## Volume per atom of AlBN2 (P3m1) as a function of pressure

For AlBN2 (P3m1), the pressure is sought at which the volume per atom equals 10.31 Å³, with a tolerance of 0.05 Å³. The values are obtained from calculations with PBE+D3(BJ) in Quantum ESPRESSO. Results can be obtained at 0, 1.5, 3 and 4.5 GPa, and at no other settings.

The starting point is 0 GPa, which gives 11.05 Å³. It is known that pressure lowers the volume per atom. As the value at this stage is too high, the search proceeds to 3 GPa, which gives 10.28 Å³. The value falls within the accepted tolerance, which brings the search to an end after two runs.